Using the chgnet package with CHGNet 0.3.0, we search for the pressure at which NaCNO (R3m) reaches a mean nearest-neighbour distance of 1.4712 Å, within 0.0030 Å. Calculations are available only at the following settings: 0, 4, 8 and 12 GPa.

The first run, at 0 GPa, gives 1.5220 Å. The value so far is too high. Since pressure usually brings the atoms closer together, the next setting should lie on the side this indicates, so we try 8 GPa. It gives 1.4717 Å. With this, the target of 1.4712 Å is met within the tolerance, and the search is complete.